Sequential PET-OMAD-S calculations in UPET are used to identify, among 12 crystals that contain selenium, a crystal with a shear modulus of 109.85 GPa within 2.00 GPa. For each candidate, the volume per atom is available from earlier calculations and is given in the table below.

```
candidate          volume per atom (Å³)
Pb3TeSe2 (P-3m1)                   30.0
SnSe (rock salt)                   26.3
ZnCd4Se5 (Cm)                      26.9
MgZnSeS (P3m1)                     22.5
SnPbSe2 (R-3m)                     27.4
MgCd3Te2Se2 (Pm)                   30.8
Bi4Se3 (R-3m)                      29.6
Mg3Zn3Se5S (P3m1)                  23.6
ZnCdTeSe (P3m1)                    28.1
MoSe2O9 (Cmmm)                     13.0
MgCdSe2 (P3m1)                     27.2
Be4SeS3 (P-43m)                    14.8
```

The selection is guided by earlier results for crystals that contain selenium: in these, the shear modulus mostly falls as the volume per atom rises.

Starting with ZnCd4Se5, the shear modulus is 16.94 GPa. The result is too low. Next is a crystal with a smaller volume per atom: Be4SeS3, with 14.8 Å³. It gives 59.59 GPa. The value falls short of the target. MoSe2O9, whose volume per atom is smaller at 13.0 Å³, is calculated next. It gives 111.23 GPa. This crystal is therefore identified as the one sought, and no further candidates are examined.